A search through crystals of space group R3m for a given effective electron mass

The task is to find a crystal among 9 crystals of space group R3m whose effective electron mass is 0.340 mₑ. A deviation of 0.040 mₑ is allowed. We calculate one candidate after another with PW91 in VASP. These calculations start from structures relaxed with PBEsol.

Earlier calculations give the band gap of every candidate. These values are listed below.

| candidate | band gap (eV) |
|---|---|
| Cd5Te4S | 0.361 |
| Al2CS | 0.875 |
| Zr2CoAuSn2 | 0.849 |
| ScAlN2 | 3.045 |
| BaTiO3 | 2.213 |
| Zr2AuRhSn2 | 0.931 |
| Cd5Te4Se | 0.456 |
| Ti2Pt2SiGe | 0.892 |
| Al2B2Sb2AsP | 0.662 |

Earlier data on crystals of space group R3m help here. In these, the effective electron mass is mostly larger where the band gap is larger. This tells us which candidate to try.

We begin with ScAlN2, which gives 1.915 mₑ. Too high. We move to a smaller band gap and choose Al2B2Sb2AsP (0.662 eV). The result is 0.325 mₑ. This crystal meets the tolerance. The search ends after two runs.